The target is a band gap of 3.2 eV within 0.2 eV. Candidates are 10 crystals that contain oxygen, calculated successively with revPBE in the unnamed code.

Earlier calculations give the formation energy of each candidate:

```
candidate,formation energy (eV/atom)
Li3Al2GaO6 (C2/m),-2.30
SrZrO3 (I4/mcm),-3.12
MgIn2SnO6 (P-6m2),-1.48
WMoO6 (P4/mmm),-1.84
Zr3HfO8 (P-4m2),-3.21
Li3AlGa2O6 (C2/m),-2.05
AlBiO3 (cubic perovskite),-1.80
AlSbO3 (cubic perovskite),-1.64
Sr2ZrHfO6 (I4/m),-3.14
KLaHf2O6 (P4/mmm),-3.06
```

Earlier results for crystals that contain oxygen show that a higher formation energy mostly goes with a smaller band gap, which guides the choice.

The calculation begins with Sr2ZrHfO6 and yields 3.8 eV. To lower the result, the next candidate has a higher formation energy: KLaHf2O6 at -3.06 eV/atom, yielding 3.3 eV. This crystal is the one sought, and the search ends.